We want to find, among 11 crystals that contain bromine, a crystal whose Debye temperature is 284.44 K, allowing 6.00 K. The Debye temperature is calculated for one candidate after another with PBEsol in VASP. We already know the mean atomic mass of all candidates, as follows.

| candidate | structure | mean atomic mass (u) |
|---|---|---|
| Au4BrN | P-43m | 147.0 |
| Cs2AgBiBr6 | Fm-3m | 106.2 |
| Ca3AsBr3 | Pm-3m | 62.1 |
| Cs3RbBr4 | Pm-3m | 100.5 |
| Rb4IBr3 | Pm-3m | 88.6 |
| Ag3BrCl2 | I4/mmm | 79.1 |
| CsCaBr3 | cubic perovskite | 82.5 |
| Cu2IBr | P-4m2 | 83.5 |
| CsGeI2Br | P4/mmm | 107.8 |
| SrHBr | P4/nmm | 56.2 |
| CuBr | rock salt | 71.7 |

We are guided by earlier results for crystals that contain bromine, in which those with a higher mean atomic mass mostly show a lower Debye temperature.

1. We start with Au4BrN, which gives 61.81 K.
2. We are below the target, so we move to a lower mean atomic mass and take Ca3AsBr3 (62.1 u). The result is 280.68 K.

That matches the target of 284.44 K, so this crystal is the one sought.